We want the volume per atom of Al2O3 (R-3c) at 8.46 Å³, within 0.01 Å³, and need the biaxial strain in the (11-20) plane that gets us there. Method: OFR2, program: VASP. The available settings are limited to -0.75, 0, +0.75 and +1.5 %, and the answer must be sought among these.

At 0 % the first run comes out at 8.54 Å³.

With the value too high and knowing that stretching a crystal usually gives it more volume, we step over to −0.75 %. That run gives 8.45 Å³.

This falls within the tolerance of the target, and the search ends after two runs.

Between the runs, interpolation gives about −0.667 % for exactly 8.46 Å³.